**Screening crystals that contain antimony for a target effective electron mass**

Target: an effective electron mass of 0.479 mₑ, within 0.050 mₑ. Candidates: 12 crystals that contain antimony. Method: PBE in the unnamed plane-wave code, one candidate per run. Earlier calculations give the minimum direct gap of each candidate:

```
candidate   structure  minimum direct gap (eV)
TaSbP4O10          Pc                      1.7
B4SbAs2P         Pmm2                      0.8
Sr4AlSbO8        C2/m                      2.8
Ta2NbSbO10       Amm2                      2.9
K4ZnSbAs          R3m                      0.8
KLiNbSbO6          R3                      2.6
ScPb2SbO6       Fm-3m                      2.7
CsAu3SbCl        P3m1                      0.9
Ca4BiSbO         I4mm                      1.2
B6Sb             R-3m                      2.3
AlGaSb4N6          Cm                      1.2
Al3InSb2P2        R3m                      0.4
```

In earlier results for crystals that contain antimony, a larger effective electron mass mostly comes with a larger minimum direct gap. Candidates are chosen with this in mind.

1. A first calculation, for ScPb2SbO6, gives 0.306 mₑ.
2. Since the value is too low, we try Ta2NbSbO10. Its minimum direct gap of 2.9 eV is larger. The result is 1.399 mₑ.
3. The last two results suggest, by a linear estimate, a minimum direct gap of about 2.7 eV. Sr4AlSbO8 is closest among those left, at 2.8 eV. It yields 0.481 mₑ.

This crystal matches the target of 0.479 mₑ. No further candidates are needed.